I sought the biaxial strain in the (001) plane at which the strain normal to the plane of NaVO2 (C2/m) comes to -0.6 % with a tolerance of 0.1 %, running PBEsol calculations in VASP 6.6.1 at several settings. Calculations are available only at the following settings: -1, -0.5, +0.5 and +1 %.

The run at +0.5 %, with which I began, gives -0.3 %. The search has so far produced a value that is too high. As a crystal that is stretched in a plane usually gets thinner across it, the setting to try next is +1 %. Its result is -0.6 %. With this result inside the tolerance, no further runs are needed. The search took two runs.